The aim is to find the biaxial strain in its plane that brings the ionisation energy of HfS2 (single layer) to 6.918 eV, within a tolerance of 0.030 eV. The calculations are carried out with HSE06@PBE in GPAW. Prior to these calculations, all structures had been relaxed using r2SCAN. No settings other than -1.5, 0, +1.5 and +3 % could be computed in this series.

The series began at 0 %, with a result of 6.973 eV.

The value exceeds the target, and one run alone does not indicate the direction. A second run at -1.5 % gave 6.845 eV.

The target of 6.918 eV is bracketed by the results for -1.5 % and 0 %, which are neighbours among the available settings. Both miss the tolerance, so no setting is accepted. The result for 0 % is the closest, at 6.973 eV. By linear interpolation the target would be reached at about -0.6 %.